This section describes a search among 9 crystals of space group R3m for a maximum zone-centre phonon frequency without LO shift of 316.3 cm⁻¹, allowing 20.0 cm⁻¹. Candidates are calculated one at a time with r2SCAN in the unnamed code.

The table below lists the volume per atom of each candidate, as known from earlier calculations.

<table>
<tr><th>candidate</th><th>volume per atom (Å³)</th></tr>
<tr><td>Hg5Te4Se</td><td>34.297</td></tr>
<tr><td>Al3GaInP5</td><td>21.481</td></tr>
<tr><td>GaAlN2</td><td>10.898</td></tr>
<tr><td>GeC</td><td>11.905</td></tr>
<tr><td>YSc2GaN4</td><td>11.662</td></tr>
<tr><td>Cd2PCl</td><td>28.008</td></tr>
<tr><td>WMoSi</td><td>14.948</td></tr>
<tr><td>ZrVWC2</td><td>12.230</td></tr>
<tr><td>Al2Ga3Sb5</td><td>29.101</td></tr>
</table>

Among crystals of space group R3m, a larger volume per atom mostly goes with a lower maximum zone-centre phonon frequency without LO shift, as earlier results show. This tells us which candidates to try first.

1. The first candidate is WMoSi. Its maximum zone-centre phonon frequency without LO shift is 373.5 cm⁻¹.
2. This is too high, so the next candidate should have a larger volume per atom. We take Al3GaInP5, with a volume per atom of 21.481 Å³, and obtain 469.8 cm⁻¹.
3. Contrary to the rule of thumb, Al3GaInP5 takes us further from the target. The volume per atom evidently does not decide the matter alone, and we continue. We are above the target, so a crystal with a larger volume per atom comes next. For Cd2PCl, with 28.008 Å³, the value is 305.9 cm⁻¹.

This crystal therefore meets the target of 316.3 cm⁻¹ within the tolerance, and the search ends after three runs.